**Tuning the density of Hg2TeSe (R3m) through the strain along [0001] under uniaxial stress**

To find where the density of Hg2TeSe (R3m) equals 7.374 g/cm³ within 0.007 g/cm³, we vary the strain along [0001] under uniaxial stress and calculate each setting with PET-OMat-S in UPET. We compute this quantity only at -2, -1, 0, +1 and +2 %.

We start at 0 % and obtain 7.445 g/cm³. So far the value is too high. The known trend that stretching a crystal usually lowers its density points toward +1 %, and the run there produces 7.407 g/cm³. From a linear estimate, the target lies at about +1.9 %. The nearest setting we can use is +2 %, and it yields 7.373 g/cm³. This run satisfies the tolerance and completes the search.